### The volume per atom of IrO2 (rutile) as a function of biaxial strain in the (110) plane

For IrO2 (rutile), we search for the biaxial strain in the (110) plane that gives a volume per atom of 10.92 Å³ within 0.03 Å³. The runs use r2SCAN in VASP 6.6.1. Calculations are available only at -2, -1, 0, +1 and +2 %.

The first run, at -2 %, gives 10.45 Å³. Because stretching a crystal usually gives it more volume, a result that is too low points to -1 %. That setting gives 10.60 Å³. The last two runs suggest, by a straight line, about +1.1 %. The closest setting we can use is +1 %. It yields 10.92 Å³. The target is reached within the tolerance. In total, three runs were made.